The aim is to find, among 10 crystals that contain boron, one with a minimum direct gap of 4.1 eV, to within 0.1 eV. Candidates are calculated one after another with HSE06, using VASP 6.6.1. All structures used here come from an earlier relaxation with r2SCAN+D3(BJ).

For every candidate the mean atomic mass is known in advance. It is given in the table below.

| candidate | structure | mean atomic mass (u) |
|---|---|---|
| Al3B5N8 | P-6m2 | 15.44 |
| AlB3N4 | Pmm2 | 14.43 |
| B2PN | P-6m2 | 16.65 |
| AlB2N3 | R32 | 15.10 |
| AlB7N8 | Fmm2 | 13.42 |
| AlB3P4 | Pmm2 | 22.91 |
| Al3B5N8 | Amm2 | 15.44 |
| AlB3N4 | P-6m2 | 14.43 |
| AlB2N3 | P-3m1 | 15.10 |
| Al2GaB3N6 | P-6m2 | 20.01 |

Earlier results for crystals that contain boron show that those with a higher mean atomic mass mostly have a smaller minimum direct gap. This guides the choice of the next candidate.

1. Candidate 1 is Al2GaB3N6. The calculation gives 3.0 eV.
2. The value falls short, so the next choice is B2PN, with a lower mean atomic mass of 16.65 u. It comes out at 0.8 eV.
3. The result for B2PN moved away from the target, against the rule of thumb. So mean atomic mass alone does not settle it, and the search goes on. Since the value lies below the target, we take AlB7N8, whose mean atomic mass is lower at 13.42 u. Its result is 5.1 eV.
4. Since the value lies above the target, we take Al3B5N8 (P-6m2), whose mean atomic mass is higher at 15.44 u. Its result is 4.1 eV.

That is within tolerance: Al3B5N8 (P-6m2) gives 4.1 eV. The search is finished after four runs.